### How the strain along [11-20] under uniaxial stress changes the minimum direct gap of Al3As2P (P3m1)

The target is a minimum direct gap of 1.943 eV for Al3As2P (P3m1). A deviation of up to 0.005 eV is acceptable. We change the strain along [11-20] under uniaxial stress and calculate with PBE in VASP. Only the following settings can be chosen for a run: -3, -2, -1 and 0 %.

The first run is at -1 %. It gives 1.926 eV.
This value is too low. One run does not tell us which way to go. So we make a second run at -3 %, which gives 1.846 eV.
The last step went the wrong way. So we move to the other side, to 0 %. It gives 1.944 eV.
That is what we wanted. The target of 1.943 eV is reached within the tolerance, and the search ends after three runs.